The task is to find the share of Te replaced by Se at which the lattice parameter a of GeTe (R3m) reaches 3.968 Å, within 0.010 Å. We answer this with MACE-MPA-0 calculations in MACE. You can pick from 0, 25, 50, 75 and 100 %, and no other settings are possible for the runs.

Our starting point is 25 %, with a result of 4.175 Å. We are above the target and do not yet know which way to go, so we also run at 50 %. That gives 4.121 Å. Since the last step went the right way without reaching the target, we try 75 %, further on, which gives 4.033 Å. The linear estimate from the last two runs is about 93 %. At 100 %, the nearest available setting, we get 3.963 Å. At 100 % the value is 3.963 Å, which is close enough to 3.968 Å. This took four runs.